**Finding the thickness of a film with (111) faces that gives Li2Te (antifluorite) a target ionisation energy**

Question: at which thickness of a film with (111) faces does the ionisation energy of Li2Te (antifluorite) reach 4.53 eV, within 0.01 eV? We answer it with calculations using PBEsol in VASP. The available settings are 3.7, 7.4, 11.2 and 14.9 Å. There are no runs at any other setting.

First run, at 7.4 Å: 4.63 eV. That is too high, and one run does not tell us which way to go. So a second run at 11.2 Å: it gives 4.53 eV. That is within the tolerance, so the search stops here.